## Screening crystals that contain iron for a specified net spin moment per atom

The task is to find, among 13 crystals that contain iron, a crystal with a net spin moment per atom of 1.47 μB within 0.05 μB. We use PBE in VASP 6.6.1 and treat the candidates one by one. Earlier calculations give the volume per atom of each candidate, as the following table lists.

| candidate | structure | volume per atom (Å³) |
|---|---|---|
| Zr9Cr4Fe | P6_3/mmc | 18.78 |
| Ta5Fe4Si4 | I4/m | 13.85 |
| CaGa3Fe2 | Cmcm | 17.15 |
| LaFePtGe2 | I-4m2 | 19.07 |
| Fe3AsO7 | R3m | 12.77 |
| Fe2CuPdN | P4/mmm | 11.64 |
| BaFeSnTe4 | I-4 | 38.42 |
| Cr5FeAs3 | Imm2 | 13.34 |
| GaFe3N | Pm-3m | 10.91 |
| Fe6BC | Pmc2_1 | 9.59 |
| FeRh3Pb5 | Fmmm | 21.74 |
| Cr3Fe | Fm-3m | 11.43 |
| La2CrFeO6 | P4/mmm | 11.73 |

The choice of the next candidate follows a trend seen in earlier results for crystals that contain iron: a larger volume per atom mostly comes with a smaller net spin moment per atom.

1. We begin with Fe3AsO7, which gives 1.36 μB.
2. We are below the target and move to GaFe3N, whose volume per atom of 10.91 Å³ is smaller. This gives 1.05 μB.
3. Against the rule of thumb, the result for GaFe3N moves away from the target. The volume per atom is thus only part of the picture, and we go on. We are below the target and move to Fe6BC, whose volume per atom of 9.59 Å³ is smaller. This gives 1.45 μB.

This is the crystal the search looks for, and the search ends after three runs.